Here the strain along [111] under uniaxial stress is varied until the calculated minimum optical phonon frequency of C (diamond) lies within 4 cm⁻¹ of 1268 cm⁻¹. All runs use PBEsol in Quantum ESPRESSO. No runs can be made between the listed settings, which are -2.4, -1.2, +1.2 and +2.4 %.

Starting at +2.4 %, the workflow obtains 1234 cm⁻¹. With the starting setting at the edge of what is available and its result below the target, the search can only proceed in one direction. It moves to -1.2 %, where the calculation returns 1309 cm⁻¹.

From the last two points, a linear estimate places the target at roughly +0.8 %. The run at +1.2 %, the closest setting on offer, returns 1270 cm⁻¹. With this, the target of 1268 cm⁻¹ is met within the tolerance, and no further runs are needed.